The aim was a band gap of 2.364 eV for Zr2Hf2SnS10 (P-3m1), to within 0.009 eV, by adjusting the biaxial strain in the (0001) plane. The calculations used PBE0@PBE in GPAW 26.7.0. The crystal structures had been relaxed with PBE+D3(BJ) before these calculations. No settings other than -0.75, 0, +0.75 and +1.5 % can be used for the runs.

At +1.5 %, the calculation gives 2.466 eV. Since the starting point was an extreme setting and the result was too high, the search can only move in one direction. The next candidate is 0 %, and it yields 2.383 eV.

Going further in the same direction, at -0.75 %, the result was 2.336 eV. Neither -0.75 % nor 0 % gives a result within the tolerance, although the target of 2.364 eV lies between their results and the two are neighbouring settings. The search therefore ends with no match. The better of the two is 0 %, at 2.383 eV, and a straight line between the results would meet the target near -0.30 %.